## Finding the biaxial strain in its plane at which WS2 (single layer) reaches a target film height

The task is to tune the biaxial strain in its plane for WS2 (single layer) until its film height is 3.423 Å, give or take 0.005 Å. Each run is a MACE-MPA-0 calculation in MACE. Only 0, +1, +2 and +3 % can be used as settings.

We start at 0 %. The result is 3.486 Å.

The first run used the setting at one end of the range, and its value came out too high. Only settings on one side remain, so +2 % is next. It gives 3.424 Å.

That is close enough to 3.423 Å. We stop here.